The aim is to identify, among 11 crystals of space group R3, one with a band gap of 0.54 eV (within 0.10 eV), calculating candidates one after another with MS2 in VASP. All crystal structures were relaxed beforehand with PBEsol.

Below, the candidates are listed together with their mean atomic mass, which is known beforehand.

```
candidate   mean atomic mass (u)
AlGaIn2O6                     42
Y2ScAlO6                      35
Sc2GaInO6                     37
Fe4Si3Ge                      48
ScAlGa2O6                     31
Mg2TiSiO6                     22
HfZn2SiO6                     43
Zr3Hf3C2N2                    86
Li2NbVO6                      25
Li2TaNbO6                     38
Zn2GeSnO6                     42
```

Among crystals of space group R3, a higher mean atomic mass has mostly gone with a smaller band gap in earlier results, and the choice of candidates follows this trend.

To begin, Li2TaNbO6 is taken, giving a band gap of 3.71 eV.

Too high. A crystal with a higher mean atomic mass is chosen, Fe4Si3Ge (48 u), and gives 0.60 eV.

Hence this crystal is the one being looked for, and no further candidates need to be examined.